## Which of the crystals of two elements has the wanted minimum direct gap

Our goal is a crystal with a minimum direct gap of 0.8 eV, allowing 0.2 eV either way. There are 15 crystals of two elements to choose from, and each calculation, done with r2SCAN in VASP 6.6.1, covers one of them. Keep in mind that the geometries come from an earlier relaxation with LDA.

The candidates and their known mean atomic mass are as follows.

| candidate | mean atomic mass (u) |
|---|---|
| GeS2 (P3_221) | 45.6 |
| Ba3Sn2 (P4_32_12) | 129.9 |
| SiO2 (P6_222) | 20.0 |
| Si3Ge (C2/m) | 39.2 |
| La2S3 (Pnma) | 74.8 |
| RbBr (CsCl type) | 82.7 |
| MgO (rock salt) | 20.2 |
| SiGe (R-3m) | 50.4 |
| CsCl (CsCl type) | 84.2 |
| TiO2 (C2/m) | 26.6 |
| ZrO2 (Pbca) | 41.1 |
| SnO2 (P6_222) | 50.2 |
| CdTe (zinc blende) | 120.0 |
| Ta2O5 (I4/mmm) | 63.1 |
| InSb (wurtzite) | 118.3 |

To choose the next candidate, we use a trend from earlier results for crystals of two elements: where the mean atomic mass is higher, the minimum direct gap is mostly smaller. The first candidate is CdTe. Its minimum direct gap comes out as 1.4 eV. Too high a result points to a higher mean atomic mass, and Ba3Sn2, at 129.9 u, is calculated next, yielding 0.8 eV. So this crystal is the one we were looking for.